MACE-MPA-0 calculations in MACE 0.3.16 locate the biaxial strain in the (0001) plane that gives ZnSnO3 (R32) a mean nearest-neighbour distance of 2.0381 Å, within 0.0020 Å. The setup permits calculations at -2, -1, 0, +1 and +2 % and at no other settings.

The first run, at 0 %, gives 2.0543 Å. The current result is too high, and stretching a crystal usually moves its atoms apart. The search therefore tries -1 % next and obtains 2.0457 Å. The linear estimate from the last two runs puts the target near -1.9 %. We run the closest setting, -2 %, and get 2.0377 Å. This is close enough to 2.0381 Å to meet the tolerance, so no further runs follow.

All runs described so far appear in the table below in the order they were made.

```
strain (%)  mean nearest-neighbour distance (Å)
0                                        2.0543
-1                                       2.0457
-2                                       2.0377
```